To identify, among 10 crystals that contain lithium, a crystal with a band gap of 1.86 eV to within 0.10 eV, vdW-DF3-opt2 calculations in Quantum ESPRESSO are carried out for one candidate after another.

The following table lists the known mean atomic mass of all candidates.

<table>
<tr><th>candidate</th><th>mean atomic mass (u)</th></tr>
<tr><td>Li2GeSe3 (Cm)</td><td>54</td></tr>
<tr><td>BaCaLi2As2 (P-3m1)</td><td>57</td></tr>
<tr><td>LiPd (CsCl type)</td><td>57</td></tr>
<tr><td>LiIO3 (P6_3)</td><td>36</td></tr>
<tr><td>BaCaLi2Sb2 (P-3m1)</td><td>72</td></tr>
<tr><td>Li2Ga2TeSe3 (C2)</td><td>65</td></tr>
<tr><td>LiGaSeS (I2_12_12_1)</td><td>47</td></tr>
<tr><td>BaCaLi2Bi2 (P-3m1)</td><td>102</td></tr>
<tr><td>Li2HfF6 (P-31m)</td><td>34</td></tr>
<tr><td>Li2Ga2TeO3 (C2)</td><td>41</td></tr>
</table>

Earlier results for crystals that contain lithium show that those with a higher mean atomic mass mostly have a smaller band gap, and this guides the choice of candidate. The first candidate is LiPd, whose band gap comes out at 0.00 eV. Being too low, the result points towards a lower mean atomic mass. The choice falls on Li2Ga2TeO3 (41 u), which gives 1.83 eV. The target of 1.86 eV is matched to within the tolerance, and the search among the crystals stops here.